### Identifying a crystal with a required longitudinal speed of sound among crystals with the rock-salt structure

We sought, among 10 crystals with the rock-salt structure, a crystal with a longitudinal speed of sound of 3.745 km/s, within 0.100 km/s. The longitudinal speed of sound was calculated for one candidate at a time with r2SCAN in GPAW 26.7.0. Earlier calculations provide the mean nearest-neighbour distance for every candidate. These values are collected in the following table.

| candidate | mean nearest-neighbour distance (Å) |
|---|---|
| BaSe | 3.330 |
| MgSe | 2.737 |
| GeS | 2.691 |
| GeC | 2.173 |
| MgO | 2.105 |
| PtS | 2.512 |
| TaSi | 2.568 |
| ScS | 2.605 |
| SnS | 2.900 |
| MgS | 2.602 |

Among crystals with the rock-salt structure, a larger mean nearest-neighbour distance has in earlier results mostly gone with a lower longitudinal speed of sound. The selection of candidates was guided accordingly. The first candidate is SnS, for which the longitudinal speed of sound comes out at 4.502 km/s. The value lies above the target. The next candidate, BaSe, has a larger mean nearest-neighbour distance of 3.330 Å and yields 3.790 km/s. This crystal meets the requirement, and no further candidates were examined.